For ZnS (wurtzite), what pressure gives a lattice parameter c of 6.07 Å within 0.01 Å? Calculations with LDA, done in GPAW 26.7.0, will tell us. Runs were not possible at arbitrary settings. We could use 0, 2.5, 5 and 10 GPa and no others.

A first run at 0 GPa returns 6.13 Å. The result so far is too high. Since pressure usually shortens the lattice parameters, the next setting should lie on the side that corrects this, so we ran 5 GPa, which gave 6.04 Å. The last two runs define a straight line, and it meets the target at about 3.3 GPa. Since 2.5 GPa is the nearest setting we can use, we run there and find 6.08 Å. The value is within the tolerance, which completes the search after three runs.

All runs mentioned so far appear below, listed in the order they were made.

| pressure (GPa) | c (Å) |
|---|---|
| 0 | 6.13 |
| 5 | 6.04 |
| 2.5 | 6.08 |